In this example we wanted to know at which pressure the mean nearest-neighbour distance of HfPdWSi (Pmmm) reached 2.6948 Å, within 0.0020 Å. We answered this with PBE calculations in VASP. We could only run calculations at 0, 2.5, 5 and 10 GPa, so we limited the search to these settings.

As a starting point we chose 0 GPa. The result was 2.7358 Å. We were too high at this stage. Since pressure usually brings the atoms closer together, we moved to 2.5 GPa, on the side that should correct this. That run gave 2.7250 Å. Using a linear estimate from the last two runs, we expected the target at about 9.5 GPa. The run at 10 GPa, the nearest available setting, gave 2.6957 Å. This met the target of 2.6948 Å within the tolerance, so we stopped.